# Control of minimum direct gap in Mg2Si (antifluorite) by pressure

We determine, with WC calculations in PySCF, the pressure that brings the minimum direct gap of Mg2Si (antifluorite) to 2.402 eV within 0.030 eV. The structures used here had been relaxed with PBEsol in a previous step. Calculations are available only at 0, 2, 4 and 6 GPa.

The search begins at 0 GPa, with a result of 1.851 eV.
Settings on only one side remain after the first run, at an extreme setting, returned a value that is too low. Running 2 GPa next gives 2.052 eV.
A straight line through the last two runs reaches the target at about 5.5 GPa. The nearest available setting is 6 GPa, which gives 2.401 eV.
This meets the target of 2.402 eV within the tolerance, and no further runs are needed.